# Selection from crystals of space group R3m by maximum zone-centre phonon frequency without LO shift

Among 10 crystals of space group R3m, one with a maximum zone-centre phonon frequency without LO shift of 415 cm⁻¹ to within 10 cm⁻¹ was sought. Candidates were calculated one at a time with SevenNet-l3i5 in SevenNet 0.13.0. Earlier calculations provide the bulk modulus of each candidate, as given in the table below.

| candidate | bulk modulus (GPa) |
|---|---|
| HfSnPb2O6 | 119 |
| Ge2SnPb | 48 |
| Hg7SeS6 | 48 |
| In5As4P | 50 |
| Al5Sb4As | 51 |
| MgHg3Se2S2 | 45 |
| Si3Ge7 | 71 |
| MgHfZn3O6 | 135 |
| B4SbAs5 | 91 |
| In4BiAsP2 | 43 |

In earlier results for crystals of space group R3m, a higher bulk modulus usually came with a higher maximum zone-centre phonon frequency without LO shift. Candidates were selected with this in mind.

Calculation starts with B4SbAs5, which gives 610 cm⁻¹. The value lies above the target. The search therefore moves to Al5Sb4As, whose bulk modulus of 51 GPa is lower, and obtains 317 cm⁻¹. The linear estimate based on the last two results is a bulk modulus of about 64 GPa. Of the candidates not yet calculated, Si3Ge7 (71 GPa) lies nearest and yields 417 cm⁻¹. The search thus ends with this crystal, which meets the target within the tolerance.